The biaxial strain in the (001) plane that brings Li2ZnSnSe4 (I-4) to a chosen volume per atom

Which biaxial strain in the (001) plane puts the volume per atom of Li2ZnSnSe4 (I-4) at 25.131 Å³, allowing 0.030 Å³ either way? Runs with optB88-vdW in SIESTA provide the answer. Runs were possible at a fixed set of values, namely -1, 0, +1 and +2 %.

A first run at +1 % returns 25.537 Å³. The result is too high. Basic physics says that stretching a crystal usually gives it more volume. This makes 0 % the sensible next setting. It returns 25.352 Å³.

Drawing a straight line through the last two results points to about -1.2 %. The closest setting we can use is -1 %. It gives 25.148 Å³. The value falls within the tolerance. With three runs, the search is complete.